For MgO (rock salt), we look for the share of Mg replaced by Cu that gives a density of states near the Fermi level of 0.335 states/eV per atom, accepting a deviation of 0.030 states/eV per atom. The runs are done with VASP at the r2SCAN level. For this question, only the settings 25, 50, 75 and 100 % are open to us in the runs.

Run 1 is made at 75 %. Result: 0.529 states/eV per atom. That is too high. With one run we cannot tell which way to go, so a second run is made at 100 %. It gives 0.725 states/eV per atom. Drawing a straight line through the last two results, we expect the target near 50 %. The closest setting we can use is 50 %. It gives 0.343 states/eV per atom. This lies within the tolerance around the target of 0.335 states/eV per atom, so the search ends after three runs.

The table below lists every run described above, in the order in which it was made.

```json
[
  {"share replaced (%)": 75, "DOS within 0.4 eV of the Fermi level (states/eV per atom)": 0.529},
  {"share replaced (%)": 100, "DOS within 0.4 eV of the Fermi level (states/eV per atom)": 0.725},
  {"share replaced (%)": 50, "DOS within 0.4 eV of the Fermi level (states/eV per atom)": 0.343}
]
```